Sought here is a crystal among 11 crystals of three elements with a minimum direct gap of 3.466 eV, within 0.300 eV. Values come from PBE0@PBE in GPAW, one candidate at a time. Structures used here were relaxed beforehand with PBEsol.

Already known for every candidate is its mean atomic mass, given here.

| candidate | mean atomic mass (u) |
|---|---|
| Si2SnO6 (C222) | 30.1 |
| Al2SbP (P-4m2) | 51.7 |
| BNO4 (I-4) | 14.8 |
| LaP3O9 (C222_1) | 28.9 |
| Si3CO8 (C2) | 18.7 |
| InBiO3 (R32) | 74.4 |
| Zn3SeS2 (P3m1) | 56.5 |
| Ga5InP6 (P3m1) | 54.1 |
| Si3Ge3N8 (Imm2) | 29.6 |
| Al3GaSb4 (P-4m2) | 79.7 |
| RbLaSe2 (R-3m) | 95.6 |

Guiding the choice is a trend from earlier results for crystals of three elements: those with a higher mean atomic mass mostly have a smaller minimum direct gap.

For Al3GaSb4, the first candidate, the minimum direct gap is 2.117 eV. That is too low, so a crystal with a lower mean atomic mass is next: InBiO3, whose mean atomic mass is 74.4 u. It gives 3.523 eV. This crystal is the one sought, matching 3.466 eV. The search ends after two runs.